At which pressure does the density of GaIn4Sb5 (R3m) come to 5.747 g/cm³, to within 0.030 g/cm³? This is answered here by PET-OMat-S calculations using UPET. The available settings are restricted to 0, 1.5, 3 and 6 GPa.

The first run, at 0 GPa, gives 5.354 g/cm³. The current value being too low, the next setting is taken on the side indicated by the fact that pressure raises the density. At 3 GPa, 5.737 g/cm³ is found. The tolerance is met, and no further runs are needed. In all, two runs were made.